Which share of Ba replaced by Sr gives Ba3Zr2SnO9 (Cmmm) a mean nearest-neighbour distance of 2.2535 Å, to within 0.0020 Å? Calculations with PBE in the unnamed plane-wave code are used to find out. Consider only 0, 33.3, 66.7 and 100 %, since runs at any other setting are not possible here.

At 0 %, the calculation yields 2.2698 Å. The first value is too high, and it was obtained at an end of the range. Only one direction is left. Setting 33.3 % gives 2.2526 Å. The tolerance is satisfied, and the search is complete.